### Locating the biaxial strain in the (100) plane at which BaCaMg4P4 (P2/m) attains a target volume per atom

Calculations with MACE-MPA-0 (MACE) are used to find the biaxial strain in the (100) plane that brings the volume per atom of BaCaMg4P4 (P2/m) to 23.9 Å³, within 0.1 Å³. Calculations are available only at the following settings: 0, +1, +2 and +3 %.

The first setting, 0 %, yields 23.3 Å³.

It is known that stretching a crystal usually gives it more volume. As the value so far is too low, the search moves to +1 %, which gives 23.6 Å³.

The linear estimate is +2.0 %. The nearest setting, +2 %, is calculated next and gives 23.9 Å³.

This lies within the tolerance, and the search ends.